Calculations with PBEsol in SIESTA were used to determine the share of Al replaced by Ga at which LiAlO2 (P4_12_12) attains a volume per atom of 10.597 Å³, within 0.040 Å³. Within this study, runs can be made at 0, 25, 50, 75 and 100 % and at no other setting.

At 75 %, the initial calculation yields 11.191 Å³. The value exceeds the target, and with a single run the direction is unknown. At 50 %, a second calculation gives 10.982 Å³. At 0 %, the setting closest to the linear estimate of 4 %, the result is 10.594 Å³. The result agrees with the target of 10.597 Å³ within the tolerance, so the search stopped here.